### Which biaxial strain in the (001) plane gives ZrTi2N3 (I4/mmm) the density we want?

The task is to find the biaxial strain in the (001) plane at which ZrTi2N3 (I4/mmm) has a density of 6.10 g/cm³, within 0.02 g/cm³, using PET-MAD-S 1.6 calculations in UPET. The search is confined to -2, -1, 0, +1 and +2 %, as these are the only settings at which runs can be made.

The search opens at 0 %, with a result of 6.00 g/cm³. The result so far is too low, and physics points the way: stretching a crystal usually lowers its density. Moving accordingly to -1 % gives 6.10 g/cm³. Close enough: the search is complete.